### On the strain along [001] under uniaxial stress required for a chosen minimum direct gap in Al2InBN4 (P-42m)

At which strain along [001] under uniaxial stress does the minimum direct gap of Al2InBN4 (P-42m) come to 2.02 eV, within 0.01 eV? This question is addressed by PBEsol calculations performed with Quantum ESPRESSO 7.5. No settings other than -2, -1, 0, +1 and +2 % were included in the calculations.

The first calculation, at 0 %, gives 1.97 eV. The value is too low. Since one run alone does not show which way to proceed, a further run is made at +1 %, which yields 2.00 eV. From a linear estimate through the last two points, the target should lie at roughly +1.7 %. At +2 %, the closest available setting, we obtain 2.02 eV. As this matches 2.02 eV within the tolerance, the procedure is complete after three runs.